Minimum direct gap of Sc2Te2Se (single layer) and the strain along the line at right angles to a shortest lattice vector under uniaxial stress required for a given value

The task is to find the strain along the line at right angles to a shortest lattice vector under uniaxial stress at which Sc2Te2Se (single layer) has a minimum direct gap of 1.08 eV, to within 0.01 eV. The answer is sought through PBE calculations in GPAW 26.7.0. Calculations are available at the following settings only: 0, +1, +2 and +3 %.

A first run at 0 % gives 1.14 eV.

At the extreme setting used first, the value was too high. This leaves only the settings on one side to be tried. The run at +2 % gives 1.05 eV.

Linear estimation from the last two runs suggests +1.3 %. Taking the nearest available setting, +1 %, one obtains 1.10 eV.

The search ends without a setting within the tolerance. Neighbouring settings +1 % and +2 % give results on either side of 1.08 eV. Of these, +1 % is closer, with 1.10 eV. Interpolating linearly places the target at about +1.4 %.